### Which biaxial strain in the (001) plane brings the density of Zn3CdTe4 (Cm) to a set value?

You vary the biaxial strain in the (001) plane for Zn3CdTe4 (Cm) until its density comes to 5.91 g/cm³ within 0.01 g/cm³. The calculations run in GPAW 26.7.0 with PBEsol. You can run the calculation only at -2.25, -1.5, -0.75 and 0 %.

Run one uses 0 % and returns 5.82 g/cm³. So far the result is too low. We know that stretching a crystal usually lowers its density. This tells us which side to search, and the next run uses -1.5 %, which gives 5.91 g/cm³. This lies within the tolerance, so the search stops.